This section searches 12 crystals that contain gallium for a band gap of 1.111 eV, within 0.060 eV. Each candidate is calculated in turn with SCAN in VASP. A prior relaxation with r2SCAN provided the structures for these calculations. The mean atomic mass is known for all candidates. The table lists it.

```json
[
  {"candidate": "Sr2AlGaSi2H2 (Pm)", "mean atomic mass (u)": 41.3},
  {"candidate": "V4GaSe8 (F-43m)", "mean atomic mass (u)": 69.6},
  {"candidate": "AlGaIn2As4 (R3m)", "mean atomic mass (u)": 78.3},
  {"candidate": "GaInAsP (R3m)", "mean atomic mass (u)": 72.6},
  {"candidate": "AlGa5In2As8 (Cm)", "mean atomic mass (u)": 75.3},
  {"candidate": "BaGaGeF (P4/nmm)", "mean atomic mass (u)": 74.7},
  {"candidate": "GaInSb2 (R3m)", "mean atomic mass (u)": 107.0},
  {"candidate": "NbGaO4 (C2/m)", "mean atomic mass (u)": 37.8},
  {"candidate": "Al4GaSb5 (Imm2)", "mean atomic mass (u)": 78.6},
  {"candidate": "GaInSb2 (P4/mmm)", "mean atomic mass (u)": 107.0},
  {"candidate": "AlGa4As2P3 (R3m)", "mean atomic mass (u)": 54.9},
  {"candidate": "Y3GaN4 (R-3m)", "mean atomic mass (u)": 49.1}
]
```

The choice of candidates is guided by earlier results. For crystals that contain gallium, those with a higher mean atomic mass mostly have a smaller band gap.

The first candidate is GaInSb2 (R3m). Its band gap comes out as 0.000 eV.

The value is below the target. The next candidate should have a lower mean atomic mass. Al4GaSb5 has 78.6 u, and it gives 1.096 eV.

This is within the tolerance. This crystal is the one sought.